A target shear modulus in crystals that contain scandium

Here's the question. We have 13 crystals that contain scandium. Which one has a shear modulus of 53.4 GPa, within 4.0 GPa? We calculate the shear modulus with PET-OMat-S in UPET 0.3.1, one candidate at a time.

First, the volume per atom of each candidate. These come from earlier calculations.

| candidate | volume per atom (Å³) |
|---|---|
| LuSc3Os8 (P3m1) | 17.0 |
| ScPt3 (Cu3Au type) | 16.0 |
| ScNi2 (cubic Laves) | 13.7 |
| ScNi3B2 (P6/mmm) | 10.5 |
| Sc3AlInN5 (C2/c) | 11.2 |
| ScVInC (P-6m2) | 15.8 |
| RbScCuN2 (P-4m2) | 19.1 |
| ScGaB2N4 (P-42m) | 9.2 |
| Sc2AlRu (P4/mmm) | 17.9 |
| ScTe (NiAs type) | 26.0 |
| LaScO3 (P-6m2) | 18.9 |
| YScGa2N4 (Pm) | 13.9 |
| Sc3Te3N (P-62m) | 24.6 |

In crystals that contain scandium, earlier results link the two the other way round. A larger volume per atom mostly means a lower shear modulus. We let that steer the choice.

1. For ScNi3B2, the shear modulus is 108.5 GPa. That's our starting point.
2. Above target. Next is LaScO3, whose volume per atom is larger, at 18.9 Å³. We get 34.0 GPa.
3. A linear estimate from the last two results says: volume per atom near 16.7 Å³. The nearest candidate left is LuSc3Os8, with 17.0 Å³. Result: 61.5 GPa.
4. The straight line through the last two results hits the target near 17.6 Å³ in volume per atom. Of the crystals left, Sc2AlRu is nearest, with 17.9 Å³. It comes out at 53.2 GPa.

That matches 53.4 GPa. This is the one. It took four runs.